# Finding the pressure that gives Au2S (Pn-3m) a target maximum zone-centre phonon frequency without LO shift

At what pressure does the maximum zone-centre phonon frequency without LO shift of Au2S (Pn-3m) reach 412.73 cm⁻¹, within 1.00 cm⁻¹? We answer this with PBEsol calculations in VASP. Only 0, 1, 2 and 4 GPa can be used as settings for the runs.

Starting at 0 GPa, we obtain 409.37 cm⁻¹.

Starting from an extreme setting gave a value below the target. That leaves only the settings on one side, and 2 GPa comes next, at 424.09 cm⁻¹.

Since 0 GPa and 2 GPa bracket the target, the next run is at 1 GPa, which gives 416.81 cm⁻¹.

No setting meets the tolerance. The target of 412.73 cm⁻¹ lies between the results for the neighbouring settings 0 GPa and 1 GPa, but neither is close enough. The closer is 0 GPa, at 409.37 cm⁻¹. A straight line between the two results reaches the target at about 0.5 GPa.